One at a time, 13 crystals of space group I-4 are calculated with r2SCAN in VASP 6.6.1 until one gives a band gap of 5.18 eV within 0.20 eV. Before the present calculations, each structure was relaxed with PBE.

Known values of mean atomic mass for all candidates are given in the following table.

```
candidate   mean atomic mass (u)
LiGeBO4                     22.1
ZrHfTiGeO8                  43.2
BAsO4                       25.0
SrZrSnPbO6                  60.1
ZrHfSiGeO8                  41.5
ZnAl2Se4                    62.2
LiScZrHfO6                  41.8
LiYZrHfO6                   46.2
SnCO4                       32.5
LiLaZrHfO6                  51.2
AgGe2BiP4                   73.3
Cu2HgSnSe4                  95.3
KLi2AgF4                    29.6
```

For crystals of space group I-4, earlier results show that a higher mean atomic mass mostly goes with a smaller band gap. This trend guides the choice of the next candidate.

1. First in line is Cu2HgSnSe4, with a band gap of 0.00 eV.
2. Next is KLi2AgF4, whose mean atomic mass of 29.6 u is lower. Its result is 3.08 eV.
3. A lower mean atomic mass is needed, and LiGeBO4 (22.1 u) is calculated next, returning 5.16 eV.

Since this agrees with the target of 5.18 eV, the search ends with this crystal.